The question here is at which shear strain between [001] and [110] the mean nearest-neighbour distance of ZnTe (zinc blende) reaches 2.6037 Å, within 0.0010 Å. Calculations with PBEsol in VASP are used to answer it. Only the settings 0, +2.25, +4.5 and +6.75 % can be used for the calculations.

At +2.25 %, the first calculation gives 2.6191 Å.

Since the result is too high and the direction is not known from a single run, we try +6.75 %. This gives 2.6039 Å.

This meets the tolerance, and no further runs are needed.